We want to find the biaxial strain in the (0001) plane at which AlGaIn2O6 (R3) has a volume per atom of 11.59 Å³, within 0.02 Å³. To find it, we use calculations with PBE, carried out in VASP 6.6.1. Calculations are available only at the following settings: -1.2, 0, +1.2 and +2.4 %.

A first run at 0 % yields 11.26 Å³. The value so far is too low. Since stretching a crystal usually gives it more volume, the next setting should lie on the side this indicates, so we try +2.4 %. It gives 11.59 Å³. The search therefore ends after two runs, since the result is within the tolerance.